What we set out to find was the share of As replaced by P that brought the heat capacity at 300 K of AlAs (zinc blende) to 21.43 J/(K·mol of atoms) within 0.07 J/(K·mol of atoms), using PBEsol calculations in VASP. Only the settings 0, 25, 50, 75 and 100 % are admissible for the calculations.

At 0 %, the starting point, the calculation gave 22.11 J/(K·mol of atoms).

That first run, at the outermost setting, gave a value that was too high. Nothing lay past it, so we went the other way to 50 %, and the result was 21.42 J/(K·mol of atoms). This result was close enough to the target of 21.43 J/(K·mol of atoms), and the search ended after two runs.